The task for TaNbV2O10 (Pm) is to find the biaxial strain in the (100) plane that brings its minimum direct gap to 2.050 eV, within 0.020 eV, using r2SCAN calculations in the unnamed plane-wave code. We can run at -2.4, -1.2, 0, +1.2 and +2.4 %, with nothing in between.

Run 1, at +1.2 %, comes out at 2.097 eV.

The value lies above the target. Since one run cannot tell which direction helps, a second is made at +2.4 %, with 2.056 eV. Close enough to 2.050 eV. Done after two runs.